Problem: find the biaxial strain in the (001) plane for which the calculated volume per atom of Fe2CoPd (P4/mmm) lies within 0.02 Å³ of 12.46 Å³. Method: PBE, in the unnamed plane-wave code. Only the following settings are available for runs: -4.5, -3, -1.5 and 0 %.

At 0 %, the starting point, the result is 12.73 Å³. Our current result is too high. We know that stretching a crystal usually gives it more volume, and this tells us to move to -3 %. There the value is 12.45 Å³.

We have reached the target of 12.46 Å³ within the tolerance, which ends the search. An interpolation between the runs places the exact value of 12.46 Å³ at about -2.89 %.